# Search of crystals that contain gallium for a wanted effective electron mass

It was to be found which of 12 crystals that contain gallium reaches an effective electron mass of 0.084 mₑ, within 0.020 mₑ. For this, the candidates were calculated one at a time with PBE, using SIESTA.

From earlier calculations, the following values of band gap are available for the candidates:

| candidate | structure | band gap (eV) |
|---|---|---|
| Al2Ga5As5P2 | R3m | 0.6 |
| Mg3Zn3Al3GaO12 | Cm | 2.5 |
| Al3Ga2BP6 | P3m1 | 0.6 |
| VGaO4 | Cmmm | 0.4 |
| Al2GaIn2N5 | C2 | 1.4 |
| Ga4As3P | P-43m | 0.5 |
| Al5Ga2InAs6P2 | Pm | 1.2 |
| AlGaO3 | R-3 | 3.7 |
| Ga3AlAs4 | R3m | 0.3 |
| Al3Ga2In3As6P2 | Pm | 0.6 |
| Ga3InP4 | Pm | 0.9 |
| AlGaO3 | P2_1 | 3.2 |

Among crystals that contain gallium, earlier results indicate that the effective electron mass is mostly larger where the band gap is larger. This served as a guide in the search. For Ga3AlAs4, the first candidate, the effective electron mass came out as 0.024 mₑ. Too low, so the search moved to a larger band gap, choosing Al2Ga5As5P2 at 0.6 eV. It gave 0.054 mₑ. From a straight line through the last two results, a band gap of about 0.9 eV would be needed. Ga3InP4, with 0.9 eV, is the closest of those left and gave 0.100 mₑ. This crystal is therefore the one that was looked for, and the search was ended there.